### Finding the biaxial strain in the (0001) plane that gives MgZn3O4 (P3m1) a set mean nearest-neighbour distance

Question: at which biaxial strain in the (0001) plane does the mean nearest-neighbour distance of MgZn3O4 (P3m1) reach 1.977 Å, within 0.001 Å? Answered with PET-MAD-S 1.6 calculations in UPET 0.3.1. Only the settings -1, -0.5, 0, +0.5 and +1 % are open for runs.

At 0 % the calculation gives 1.969 Å.

So far the result is too low. Because stretching a crystal usually moves its atoms apart, the search moves to +0.5 %. The result there is 1.973 Å.

From a linear estimate, the target lies at about +1.00 %. Running the nearest setting, +1 %: 1.977 Å.

That lies close enough to the target of 1.977 Å, and the search stops here after three runs.